Using VASP with B3LYP, we search for the pressure at which KLaTiO4 (P4/nmm) has a minimum direct gap of 4.583 eV, to within 0.007 eV. Structural relaxation was done in a separate step with PBEsol, ahead of these calculations. Runs can be done at 0, 2.5, 5 and 7.5 GPa, but not at any setting in between or beyond.

The first run, at 0 GPa, gives 4.481 eV. The first run used the setting at one end of the range, and its value came out too low. That leaves only settings on one side, so the next run uses 5 GPa. It gives 4.584 eV. That is close enough to the target of 4.583 eV, so the search ends after two runs. Exactly 4.583 eV would correspond to about 4.95 GPa, interpolating between the runs.